### Search over biaxial strain in the (100) plane for a target volume per atom in NbAs (I4_1md)

Goal: find the biaxial strain in the (100) plane at which NbAs (I4_1md) has a volume per atom of 17.533 Å³ within 0.050 Å³, using PET-MAD-S 1.6 calculations in UPET. At settings other than -2.4, -1.2, 0, +1.2 and +2.4 %, no runs can be done.

First run: +2.4 %, giving 18.020 Å³.
It is known that stretching a crystal usually gives it more volume. With the current value too high, that points to 0 %, and the run there gives 17.559 Å³.
This falls within the tolerance, so the search for 17.533 Å³ ends with two runs.